Search over biaxial strain in the (001) plane for a target density in Pt4SiGe3 (Pm)

Calculations with PET-OMat-S in UPET 0.3.1 serve to locate the biaxial strain in the (001) plane at which Pt4SiGe3 (Pm) reaches a density of 11.716 g/cm³, within 0.010 g/cm³. Only the settings -3.6, -2.4, -1.2 and 0 % were available for the runs.

With the setting at 0 %, the first result is 11.561 g/cm³. The value so far is too low. Since stretching a crystal usually lowers its density, the next setting is -2.4 %, which gives 11.715 g/cm³. Here the target of 11.716 g/cm³ is met within the tolerance, after two runs in total.